Finding a crystal with a given defect formation energy among aluminium vacancies

Which of 10 aluminium vacancies has a defect formation energy of 4.48 eV, within 0.10 eV? I calculate the defect formation energy with PBEsol in Quantum ESPRESSO 7.5, one candidate at a time.

For each candidate, the maximum shift of a host atom from earlier calculations is:

```
candidate   crystal structure                                                                 defect  max. shift of a host atom (Å)
Al2CoRu               Heusler                                           Al vacancy, cell of 31 atoms                          0.108
TaNbAl6                  C2/m             Al vacancy (next to 8 Al, 2 Nb and 2 Ta), cell of 23 atoms                          0.067
Al2AsP                  P-4m2                                           Al vacancy, cell of 31 atoms                          0.265
Al2SiO5                   P-1                             Al vacancy (site 3 of 4), cell of 31 atoms                          0.198
AlCu                   P4/mmm  Al vacancy, +1.5% biaxial strain in the (001) plane, cell of 31 atoms                          0.073
Al5W                   P6_322                             Al vacancy (site 1 of 3), cell of 35 atoms                          0.136
TiNb2AlC2                P3m1             Al vacancy (next to 6 Al, 3 Nb and 3 Ti), cell of 47 atoms                          0.084
Al4Ga2As5P                 Cm                             Al vacancy (site 4 of 4), cell of 35 atoms                          0.210
Al4SbAs3                 P3m1                             Al vacancy (site 1 of 4), cell of 31 atoms                          0.177
ZrAl2                P6_3/mmc                             Al vacancy (site 2 of 2), cell of 35 atoms                          0.197
```

Among aluminium vacancies, a larger maximum shift of a host atom has mostly gone with a higher defect formation energy in earlier results, and this guides my choice.

The search begins with the Al vacancy in Al2SiO5. Its defect formation energy is 12.90 eV. That is too high, so I take a crystal with a smaller maximum shift of a host atom next: the Al vacancy in TaNbAl6, whose maximum shift of a host atom is 0.067 Å. It gives 2.34 eV. From the last two results, a linear estimate puts the target at a maximum shift of a host atom of about 0.094 Å. Among the remaining crystals, the Al vacancy in TiNb2AlC2 is closest with 0.084 Å. It gives 3.45 eV. Linear estimate from the last two runs: a maximum shift of a host atom of about 0.100 Å. Of those left, the Al vacancy in Al2CoRu (0.108 Å) is nearest and gives 4.42 eV. That matches the target of 4.48 eV within the tolerance, and I stop after four runs.